Which of 16 crystals of space group P2/m has a formation energy of −0.5178 eV/atom, within 0.0700 eV/atom? To find out, the formation energy was calculated for one candidate after another with PBEsol in GPAW 26.7.0. The mean atomic mass was already available for all the candidates and is listed below.

| candidate | mean atomic mass (u) |
|---|---|
| FeCo2Pd | 70.03 |
| Co2PdPbO4 | 61.94 |
| TiNb3 | 81.65 |
| NaSbTeSe | 87.83 |
| ZrNb3 | 92.49 |
| Hf2VN3 | 74.99 |
| AuBiSe4 | 120.31 |
| ZrNb7 | 92.70 |
| WMo5 | 110.60 |
| Co5Si3Ge2 | 52.42 |
| AlMo | 61.47 |
| NaMgHI2 | 60.42 |
| HfNb3 | 114.30 |
| Mg4HfSnO8 | 37.32 |
| WMoTeO9 | 45.95 |
| BiSb | 165.37 |

Among crystals of space group P2/m, previous results show that the formation energy is mostly higher where the mean atomic mass is higher, so the choice was guided by the mean atomic mass. I began with WMo5, which gives −0.0062 eV/atom. As this is too high, a crystal with a lower mean atomic mass was needed, and NaSbTeSe, at 87.83 u, gives −0.5055 eV/atom. This is close enough to −0.5178 eV/atom to meet the tolerance, so this crystal is the one that was wanted.